Finding a crystal of the required formation energy among crystals that contain gallium

The question is which of 12 crystals that contain gallium has a formation energy of −1.879 eV/atom, to within 0.080 eV/atom. The formation energy is calculated for one candidate at a time with MACE-MPA-0 in MACE. The table below gives the volume per atom of every candidate, taken from earlier calculations.

```
candidate,structure,volume per atom (Å³)
ZnGa4CdO8,F-43m,11.35
Ga2In3Sb4P,R3m,31.47
Al3Ga2AsP4,Imm2,21.27
SrZrGa2O6,R32,11.50
Al2Ga3Fe5,C2/m,12.70
Al2GaSb3,I-4m2,29.85
NbGaO4,P2_1/c,10.32
Zr3Ga2,P4/mbm,20.18
GaIn4As2P3,R3m,26.78
GaInAsN,Pc,19.41
AlGaSe3,R-3,21.97
TbGaCd2,Heusler,22.78
```

Among crystals that contain gallium, a larger volume per atom has mostly gone with a higher formation energy in earlier results. The search uses this as a guide. The first candidate is Zr3Ga2, and its formation energy comes out as −0.551 eV/atom. Above target, hence a candidate with a smaller volume per atom: NbGaO4, with 10.32 Å³, giving −2.244 eV/atom. A straight line through the last two results puts the target at a volume per atom of about 12.45 Å³. Of those left, Al2Ga3Fe5 (12.70 Å³) is nearest, and it gives −0.161 eV/atom. Linear estimate from the last two results: a volume per atom of about 10.74 Å³. The closest remaining candidate is ZnGa4CdO8, at 11.35 Å³, which gives −1.855 eV/atom. That is the one. Four runs in all.